We sought which of 10 crystals that contain hafnium has a formation energy of -1.0843 eV/atom, within 0.1000 eV/atom, calculating the formation energy one candidate at a time with PBEsol in the unnamed code. The mean nearest-neighbour distance of each candidate is known from earlier calculations and is listed in the following table.

```
candidate,mean nearest-neighbour distance (Å)
ZrHf2CN2 (P-3m1),2.28
HfO2 (rutile),2.08
HfTi2Pb3O9 (P4/mmm),2.13
HfTaW2Si4 (Pm),2.52
Hf2GeSnC2 (Imm2),2.24
Zr2HfTaFe8 (P3m1),2.55
HfWS4 (Imma),2.44
ZrHf3Pb8 (Cm),3.07
ZrHfTi2O8 (C222),1.98
HfVN2F2 (Pm),1.97
```

Since earlier results for crystals that contain hafnium show that a larger mean nearest-neighbour distance mostly goes with a higher formation energy, the candidates are chosen with this in mind. The first candidate is ZrHf2CN2, with a calculated formation energy of -1.6398 eV/atom. Since the result falls short of the target, we moved to a larger mean nearest-neighbour distance and calculated HfWS4 (2.44 Å), obtaining -1.0359 eV/atom. This matches the target of -1.0843 eV/atom within the tolerance, so this crystal is the one in question.